Screening crystals that contain germanium for a specified elastic constant C11

This record addresses the following question: which of 9 crystals that contain germanium has an elastic constant C11 of 341.7 GPa, within 8.0 GPa? The elastic constant C11 is calculated for one candidate at a time with SevenNet-l3i5 in SevenNet.

Values of formation energy from earlier calculations are available for all candidates and are shown here.

| candidate | formation energy (eV/atom) |
|---|---|
| Nb2GeC (P3m1) | 0.019 |
| TaGeSnC (P3m1) | 0.603 |
| CaTi2GeO6 (Fm-3m) | −2.516 |
| Ni6IrRuSi6Ge2 (R3) | −0.444 |
| In2GeSnO6 (R3) | −1.425 |
| LaTaGe2O8 (I-4m2) | −2.282 |
| Mg2GeO4 (I-42d) | −2.297 |
| Zn2GeSnO6 (R3) | −1.496 |
| MgCo4Ge (P-6m2) | 0.018 |

The search draws on a tendency seen in earlier results for crystals that contain germanium, where those with a higher formation energy mostly have a lower elastic constant C11. The first candidate is Nb2GeC, with an elastic constant C11 of 138.8 GPa. Too low, so the search moves to a lower formation energy. CaTi2GeO6, with −2.516 eV/atom, gives 346.2 GPa. With this result the target of 341.7 GPa is met within the tolerance, and this crystal is therefore the answer.